Searching crystals that contain oxygen for a given Debye temperature

The question is which of 12 crystals that contain oxygen has a Debye temperature of 314 K, within 10 K. The Debye temperature is calculated with PBE+D3(BJ) in CP2K, for one candidate at a time.

The following table collects known values. It lists the mean nearest-neighbour distance of each candidate, as found in earlier calculations.

| candidate | mean nearest-neighbour distance (Å) |
|---|---|
| ZnO (zinc blende) | 1.99 |
| BaSnO3 (cubic perovskite) | 2.27 |
| Ba3PbO (Pm-3m) | 2.99 |
| Bi2SeO2 (I4/mmm) | 2.54 |
| BaO (rock salt) | 2.80 |
| KBiO2 (R-3m) | 2.54 |
| GaPO4 (I-4) | 1.60 |
| MgSnO3 (R-3) | 2.06 |
| RbKSn2O3 (R-3m) | 2.36 |
| Bi2TeO2 (I4/mmm) | 2.58 |
| ZnSnO3 (R32) | 2.05 |
| CdO (rock salt) | 2.37 |

The choice is guided by earlier results. For crystals that contain oxygen, those with a larger mean nearest-neighbour distance mostly show a lower Debye temperature.

First, GaPO4 is calculated. The result is 329 K. The result is too high. The next candidate is ZnO, with a larger mean nearest-neighbour distance of 1.99 Å. It gives 377 K. The result for ZnO moved away from the target. This goes against the rule of thumb. So the mean nearest-neighbour distance is not all that counts. The search goes on. Since the result is too high, the search turns to BaSnO3, whose mean nearest-neighbour distance is larger at 2.27 Å. Its result is 491 K. This is further from the target than before, although the rule of thumb said otherwise. The case of BaSnO3 shows that the mean nearest-neighbour distance is not all that counts. The search goes on. Since the result is above the target, the next candidate should have a larger mean nearest-neighbour distance. We choose Ba3PbO (2.99 Å), which gives 212 K. By a linear estimate, the target needs a mean nearest-neighbour distance of about 2.73 Å. Among the remaining crystals, BaO is closest (2.80 Å). It gives 319 K. That matches the target. No further crystal needs to be checked.